Which isotropic strain brings Mg2Si (Fm-3m) to the wanted shortest interatomic distance

At which isotropic strain does Mg2Si (Fm-3m) reach a shortest interatomic distance of 2.621 Å, within 0.006 Å? I worked this out with PBEsol calculations in the unnamed code. Keep in mind that the calculations can only be done at -4.24, -2.2, -0.66, -0.34 and 0 %.

I started at 0 %, which gave 2.739 Å. With the current value too high, and given that stretching the lattice lengthens the bonds, the sensible next step was −0.66 %. It produced 2.721 Å.

The last two runs, joined by a straight line, point to roughly −4.33 %. I used −4.24 %, the closest available, and it gave 2.623 Å. With that, the target of 2.621 Å is met within the tolerance, and the search is done.